This section determines the biaxial strain in the (001) plane required for SiGeO4 (I4_1md) to reach a birefringence of 0.080 within 0.002. All runs were performed in the unnamed plane-wave code at the PBEsol level. Calculations are available only at -3, -1.5, 0, +1.5 and +3 %.

Starting at +1.5 % gave 0.060. A value below the target was obtained, and one run alone gives no direction, so +3 % was tried next, with the result 0.051. Joining the last two results by a straight line puts the target at roughly −1.8 %. At −1.5 %, the nearest available setting, the result was 0.080. With 0.080 at −1.5 %, the target is met, and the search ends after three runs.